### Selecting one of the point defects in crystals that contain antimony by its defect formation energy

The aim is to find, among 11 point defects in crystals that contain antimony, one whose defect formation energy is 0.910 eV within 0.050 eV. Candidates are done one at a time, with PET-OMat-S+D3(BJ) in UPET.

The candidates and their maximum shifts of a host atom from earlier calculations are listed in the table.

```
candidate    crystal structure                                                defect  max. shift of a host atom (Å)
Sb6Te7Se2                 C2/m                     Sb interstitial, cell of 31 atoms                            1.0
SbS                      P-3m1      Sb-on-S antisite (site 3 of 3), cell of 36 atoms                            0.3
AlInSbAs                   R3m                   Al-on-In antisite, cell of 28 atoms                            0.2
Sb4Te5Se                    Cm                     Se interstitial, cell of 31 atoms                            1.0
Ga3SbAsP                  Imm2                          Sb vacancy, cell of 29 atoms                            0.7
Sb2Te2Se                    P1     Sb-on-Te antisite (site 4 of 4), cell of 30 atoms                            0.1
SbSI                      Pnma                           S vacancy, cell of 23 atoms                            0.5
BiSb5Te6Se3                 Cm     Te-on-Sb antisite (site 2 of 5), cell of 30 atoms                            0.1
In2BiSbTe6                   –     In vacancy (site 2 of 2), sheet, cell of 19 atoms                            2.5
BiSbTe2                   P3m1     Te-on-Bi antisite (site 1 of 3), cell of 36 atoms                            0.1
ScSb3Te2Se4                R3m  Se vacancy (next to 3 Sb and 3 Sc), cell of 29 atoms                            0.3
```

The candidates are point defects in crystals that contain antimony. In earlier results for such crystals, a larger maximum shift of a host atom mostly went with a higher defect formation energy. This rule guides the search.

The Sb-on-Te antisite in Sb2Te2Se goes first and gives 0.424 eV. The value is too low. So the next pick is the S vacancy in SbSI, whose maximum shift of a host atom is larger, at 0.5 Å. It gives 1.658 eV. Since this exceeds the target, the search moves to a smaller maximum shift of a host atom. The Al-on-In antisite in AlInSbAs has 0.2 Å and gives -0.237 eV. The result lies below the target. Next is the Sb-on-S antisite in SbS, with a larger maximum shift of a host atom of 0.3 Å. It gives 0.914 eV. This is the crystal that was sought. The search ends.